# The uniaxial strain along z that gives SiO2 (rutile) a chosen band gap

At which uniaxial strain along z does the band gap of SiO2 (rutile) reach 5.89 eV? A deviation of 0.03 eV is allowed. The runs use LDA in the unnamed plane-wave code. The settings at which a calculation may be performed are restricted to -3, -2.4, -1.8, -1.2, -0.6 and 0 %.

The first run is at -0.6 %. It gives 5.94 eV. The value is too high. With one run, the direction is open. A second run at 0 % yields 5.81 eV. Between -0.6 % and 0 % there is no other setting. The target, 5.89 eV, falls between their results. Neither is close enough. The best result is 5.94 eV, from -0.6 %. Interpolating linearly gives an estimate of about -0.37 %.